# Finding the biaxial strain in the (001) plane that gives GdGa (Cmcm) a target volume per atom

We want to find the biaxial strain in the (001) plane that brings the volume per atom of GdGa (Cmcm) to 24.855 Å³, give or take 0.020 Å³, using PET-OMat-S in UPET. Runs can be done at -0.5, 0, +0.5 and +1 %, but not at any setting in between or beyond.

At 0 %, the first result is 24.716 Å³. So far the value is too low. Since stretching a crystal usually gives it more volume, the next setting to try is +1 %, which gives 24.988 Å³. From a straight line through the two latest results, the target should be reached at about +0.51 %. Running at +0.5 %, the nearest option, gives 24.855 Å³. This result is close enough, so no further runs are needed.